Here the task is to tune the share of Fe replaced by Al until the density of FeCo (CsCl type) is 6.962 g/cm³, within 0.100 g/cm³. The runs are done with PBE in the unnamed code. You can only run the calculation at the following settings: 0, 25, 50, 75 and 100 %.

At 75 %, the first calculation gives 6.684 g/cm³.

The result is too low, but a single run cannot tell us which way to move. A second run at 50 % gives 7.195 g/cm³.

The search ends without a match. The target of 6.962 g/cm³ lies between the results for 50 % and 75 %, which are neighbours among the available settings, and both miss the tolerance. Of the two, 50 % comes closest with 7.195 g/cm³. Drawing a straight line between them puts the target at about 61 %.